At what share of Si replaced by Ge does PtSi (Pnma) reach a lattice parameter c of 6.043 Å, within 0.003 Å? I worked it out with PBE calculations in CP2K 2026.2. Keep in mind that I can only compute at 0, 6.25, 12.5 and 25 %.

First I tried 12.5 %. That gives 6.012 Å. That falls short of the target. With only one run the direction is unknown, so I checked 6.25 %, which gives 5.986 Å. The straight line through the last two results hits the target around 20.0 %. The closest setting is 25 %, and that gives 6.043 Å. That is within the tolerance, so I stopped there.